## Which of the crystals that contain niobium has the wanted formation energy

This search goes through 10 crystals that contain niobium to find one with a formation energy of -0.6812 eV/atom within 0.0900 eV/atom. Candidates are calculated one by one using PBE in Quantum ESPRESSO. Earlier calculations give the mean nearest-neighbour distance for each of the candidates, as listed below.

\begin{tabular}{lrr}
\hline
candidate & structure & mean nearest-neighbour distance (Å) \\
\hline
Ta3Nb2VN6 & P31m & 2.0484 \\
Nb2O5 & I4/mmm & 1.9178 \\
Ta2NbAlCN3 & Pmm2 & 2.1282 \\
HfNbSiC & R3m & 2.3566 \\
Zr2NbN3 & Cmmm & 2.2395 \\
NbW2Mo2 & Cm & 2.7364 \\
Nb6AlIn & Pm-3 & 2.6370 \\
NbCrMo2N4 & P2/m & 2.1290 \\
NbGaCo2 & P4/mmm & 2.5357 \\
LiNbO3 & cubic perovskite & 2.1413 \\
\hline
\end{tabular}

Within crystals that contain niobium, earlier results link the two properties. Crystals with a larger mean nearest-neighbour distance mostly have a higher formation energy, and we pick the next candidate with this in mind.

Our first candidate, HfNbSiC, gives a formation energy of -0.5718 eV/atom. That is too high, so we move to a crystal with a smaller mean nearest-neighbour distance: LiNbO3, at 2.1413 Å. It gives -2.3952 eV/atom. The value is below the target, so we go to a larger mean nearest-neighbour distance. Zr2NbN3, with 2.2395 Å, gives -1.4983 eV/atom. The search stops here with no hit. Judging from the results and the selection rule, the mean nearest-neighbour distance of the wanted crystal should lie between 2.2395 Å and 2.3566 Å, and no candidate left on the list has a mean nearest-neighbour distance in that window. For reference, the nearest value came from HfNbSiC: -0.5718 eV/atom.